## The density of states near the Fermi level of crystals of space group Pm-3m: a search for a target value

Out of 13 crystals of space group Pm-3m, we look for a crystal whose density of states near the Fermi level comes to 0.36 states/eV per atom, allowing 0.03 states/eV per atom. Its density of states near the Fermi level is computed candidate by candidate with r2SCAN+rVV10 in VASP. Before these calculations, the crystal structures had been relaxed with a different method, namely PBEsol.

For each candidate, the mean atomic mass is known in advance, as shown in the following table.

| candidate | mean atomic mass (u) |
|---|---|
| TiNb3N4 | 48 |
| LaB6 | 29 |
| GaW3N | 127 |
| Ru4N | 84 |
| Ti4C3N | 30 |
| Co4N | 50 |
| Sc3PbC | 71 |
| YB6 | 22 |
| Sc3AlPb | 74 |
| In4C3N | 64 |
| Zr4C3N | 52 |
| Cr4C3N | 32 |
| Fe4N | 47 |

In earlier results for crystals of space group Pm-3m, a higher mean atomic mass has mostly been accompanied by a higher density of states near the Fermi level. We use this trend to decide which of the candidates to examine.

1. For the first candidate, YB6, the density of states near the Fermi level is found to be 0.12 states/eV per atom.
2. The result falls short of the target. We therefore choose Fe4N, with its higher mean atomic mass of 47 u, and the calculation gives 0.58 states/eV per atom.
3. Drawing a straight line through the two latest results, we expect the target near a mean atomic mass of 35 u. The closest remaining candidate is Cr4C3N (32 u), which yields 0.34 states/eV per atom.

This is within the tolerance around the target of 0.36 states/eV per atom, so the crystal sought has been found.